At which share of Pb replaced by Sn does the density of MgPbSeS (R3m) reach 5.26 g/cm³, within 0.09 g/cm³? We answer this with PET-OMat-S calculations in UPET 0.3.1. The calculations can be set up for the following settings and no others: 0, 33.3, 66.7 and 100 %.

At 100 %, the first calculation yields 4.57 g/cm³. The first result, taken at an end of the range, was too low. This leaves only one direction open. Running with 66.7 % gives 5.04 g/cm³. The last step went the right way but not far enough. The next run, at 0 %, gives 5.97 g/cm³. The target is bracketed by 0 % and 66.7 %. A run at 33.3 % gives 5.50 g/cm³. The search ends without a setting inside the tolerance. The results for 33.3 % and 66.7 %, which are neighbours, enclose the target of 5.26 g/cm³. Of these, 66.7 % comes closest with 5.04 g/cm³. Drawing a straight line between them gives about 51 % for the target.